# Finding the biaxial strain in the (11-20) plane that gives K4HgP2 (R-3m) a chosen minimum direct gap

The task here is to find the biaxial strain in the (11-20) plane that brings the minimum direct gap of K4HgP2 (R-3m) to 1.387 eV, with a tolerance of 0.004 eV. The answer comes from calculations with r2SCAN using VASP. Calculations are available only at the following settings: -0.5, 0, +0.5 and +1 %.

The first run, at 0 %, gives 1.367 eV.

The value is too low. Since one run cannot tell us in which direction to move, we try a second setting, +0.5 %, and obtain 1.333 eV.

A straight line through the last two runs reaches the target at about -0.29 %. The nearest available setting is -0.5 %, which gives 1.388 eV.

That is close enough to 1.387 eV, and the search stops after three runs.

The following table gathers every run from this section, in the order in which it was performed.

```
strain (%)  minimum direct gap (eV)
0                             1.367
0.5                           1.333
-0.5                          1.388
```